## Searching crystals of four elements for a chosen shear modulus

To find which of 9 crystals of four elements reached a shear modulus of 188.87 GPa, within 2.00 GPa, candidates were calculated singly with PBEsol in VASP.

Earlier calculations had already given the volume per atom of each candidate, as listed below.

<table>
<tr><th>candidate</th><th>volume per atom (Å³)</th></tr>
<tr><td>Ca6SiSnO2 (Fm-3m)</td><td>21.079</td></tr>
<tr><td>Cs2Pd2PtS4 (Fmmm)</td><td>26.107</td></tr>
<tr><td>ZrNbCN (P4/mmm)</td><td>11.434</td></tr>
<tr><td>MgHg2AsP (P3m1)</td><td>21.406</td></tr>
<tr><td>CuTeCN (R3m)</td><td>22.826</td></tr>
<tr><td>Na3P2NO6 (Imm2)</td><td>14.739</td></tr>
<tr><td>Al2GaInSb4 (Pm)</td><td>30.386</td></tr>
<tr><td>TlAgHg2Te4 (I-42m)</td><td>34.348</td></tr>
<tr><td>Na2SbPN4 (I-4)</td><td>13.033</td></tr>
</table>

The choice of candidates drew on a pattern seen earlier in crystals of four elements: where the volume per atom was larger, the shear modulus was mostly lower.

The first candidate was MgHg2AsP, with a shear modulus of 14.78 GPa.

With the result too low, the next pick was ZrNbCN, whose volume per atom was smaller at 11.434 Å³. It gave 188.66 GPa.

The match was close enough to 188.87 GPa, and the search among the crystals ended with this one.